The search covers 9 crystals of three elements, with a target Debye temperature of 325.81 K and a tolerance of 20.00 K. Calculations are made with optB88-vdW in VASP, one candidate at a time. Each candidate is listed below together with its known mean atomic mass.

| candidate | mean atomic mass (u) |
|---|---|
| SrTiO3 (cubic perovskite) | 36.70 |
| B4PN3 (P-43m) | 14.53 |
| CaTiO3 (cubic perovskite) | 27.19 |
| Pb3SeS2 (P-3m1) | 127.45 |
| CuPd2Sn (P4/mmm) | 98.77 |
| AuPd2Sn (P4/mmm) | 132.13 |
| NbAlRu2 (Heusler) | 80.51 |
| GaBP2 (P-4m2) | 35.62 |
| TaAlRu2 (Heusler) | 102.52 |

Among crystals of three elements, a higher mean atomic mass has mostly been found together with a lower Debye temperature in earlier calculations, and the search is guided accordingly.

First, GaBP2 is calculated. Its Debye temperature is 613.24 K.

Since the value is too high, NbAlRu2 is calculated next for its higher mean atomic mass of 80.51 u. The result is 481.44 K.

Too high. A higher mean atomic mass is chosen next, that of CuPd2Sn (98.77 u), which yields 266.86 K.

No crystal meeting the target of 325.81 K was found. The results and the search rule place the required mean atomic mass in the interval from 80.51 u to 98.77 u, and this interval is not reached by any candidate not yet computed. The result closest to it was that of CuPd2Sn, with 266.86 K.